Which of 12 crystals of space group P-4m2 has a band gap of 3.19 eV, within 0.10 eV? The band gap is calculated with HSE03 in VASP 6.6.1, one candidate at a time. All structures were first relaxed with r2SCAN. The calculations here used those structures.

We already know the mean atomic mass of every candidate. The values are listed here.

| candidate | mean atomic mass (u) |
|---|---|
| LuNbO4 | 55.3 |
| NbAlO4 | 30.6 |
| B2BiAs | 76.4 |
| GaInP2 | 61.6 |
| GaInSb2 | 107.0 |
| MnBeSe2 | 55.5 |
| LaNbO4 | 49.3 |
| GaAlAs2 | 61.6 |
| GaInBi2 | 150.6 |
| B2SbAs | 54.6 |
| In2SbAs | 106.6 |
| Ga3InSb4 | 101.4 |

Among crystals of space group P-4m2, earlier results link a higher mean atomic mass to a smaller band gap in most cases. This guides the search. GaInP2 is calculated first. It gives 1.61 eV. The result is too low. We turn to a lower mean atomic mass and choose NbAlO4 (30.6 u). It yields 3.26 eV. This meets the target of 3.19 eV, so the search ends here.